Searching crystals that contain palladium for a target Fermi velocity

To find which of 13 crystals that contain palladium reaches a Fermi velocity of 4.49 ×10⁵ m/s within 0.20 ×10⁵ m/s, the candidates are calculated in turn with PBEsol in VASP.

For each candidate, the volume per atom is already known from previous calculations and is listed below.

| candidate | structure | volume per atom (Å³) |
|---|---|---|
| ScAlPd2 | Heusler | 15.7 |
| CoNiPdPt | P2/m | 12.9 |
| Mn3Pd | P-6m2 | 11.5 |
| Ni2Pd | P-3m1 | 12.0 |
| LiPd2Bi | Heusler | 16.8 |
| Co2Pd | I4/mmm | 11.9 |
| Ni2PdPt | Cmmm | 12.7 |
| Ni2Pd | Immm | 11.9 |
| Ni2PdPt | Pmm2 | 12.7 |
| AlCuPd2 | Heusler | 13.4 |
| PdSiAs | half-Heusler | 17.4 |
| BaPdO2 | P4/mmm | 15.7 |
| NiCuPdSb | Pmmm | 14.2 |

For crystals that contain palladium, earlier results indicate that the Fermi velocity is mostly higher where the volume per atom is larger. The search uses this to decide which candidate to try.

The first candidate is Ni2Pd (Immm), with a calculated Fermi velocity of 2.47 ×10⁵ m/s. The last result falls short of the target, so NiCuPdSb is calculated next, with a larger volume per atom of 14.2 Å³. It gives 4.47 ×10⁵ m/s. That meets the target of 4.49 ×10⁵ m/s within the tolerance, and the search stops after two runs.